For WSi2 (I4/mmm), the strain along [001] under uniaxial stress is varied until the mean nearest-neighbour distance comes to 2.587 Å within 0.004 Å, with each run calculated by PET-OMat-S in UPET 0.3.1. Runs are possible only at the following settings: -2, -1, 0, +1 and +2 %.

At 0 %, the first result is 2.611 Å. Our value at this stage is too high, and stretching a crystal usually moves its atoms apart. The next setting is therefore −2 %, with a result of 2.561 Å. From the last two runs, a straight line puts the target at about −1.0 %. Closest to that is −1 %, with a result of 2.587 Å. That is close enough to 2.587 Å, and the search stops after three runs.